### Selecting among crystals of three elements by density

The runs below search 8 crystals of three elements for one with a density of 7.39 g/cm³, within 0.10 g/cm³. Candidates are taken in turn, and each is calculated with PBE+D3(BJ) in GPAW.

The table below gives the mean atomic mass of each candidate, which was already known before the search began.

| candidate | structure | mean atomic mass (u) |
|---|---|---|
| NbTeS | P6_3mc | 84.19 |
| BaMg2As2 | P-3m1 | 67.16 |
| Zn2SeS | P6_3mc | 60.45 |
| Hf2Se3S | P3m1 | 104.33 |
| MgCdCl4 | P2/c | 46.42 |
| CdPbI4 | P2/m | 137.87 |
| MoTeSe | P-6m2 | 100.84 |
| HfSnTe4 | P-3m1 | 134.60 |

Among crystals of three elements, earlier results indicate that a higher mean atomic mass mostly goes with a higher density, so the search was steered by the mean atomic mass of each candidate. A first calculation, for NbTeS, returns 6.33 g/cm³. That result is too low, so the next candidate is a crystal with a higher mean atomic mass: Hf2Se3S, whose mean atomic mass is 104.33 u. It gives 7.34 g/cm³. With this the search ended, since this crystal meets the target of 7.39 g/cm³, after two runs in total.